## A crystal with the wanted Young's modulus among crystals of space group R32

The question was which of these 11 crystals of space group R32 has a Young's modulus of 169 GPa, give or take 10 GPa. I ran the candidates one by one with SevenNet-l3i5 in SevenNet 0.13.0. Here is the volume per atom of each candidate from earlier calculations.

| candidate | volume per atom (Å³) |
|---|---|
| LiTa2AgO6 | 11.79 |
| HgPbO3 | 15.28 |
| IrRu5 | 14.04 |
| CdPbO3 | 14.63 |
| RbZn2BO3F2 | 17.91 |
| NbCrWN3 | 10.01 |
| Ta2WN3 | 10.49 |
| VCr2N3 | 8.27 |
| ScInO3 | 12.63 |
| VMo2N3 | 9.74 |
| VW2N3 | 9.90 |

The choice follows a trend seen for crystals of space group R32: where the volume per atom is larger, the Young's modulus is mostly lower. I started with CdPbO3, which gave 99 GPa. That falls short. A crystal with a smaller volume per atom should help, so I ran ScInO3, whose volume per atom is 12.63 Å³. It gave 171 GPa. This one fits, so I stopped here.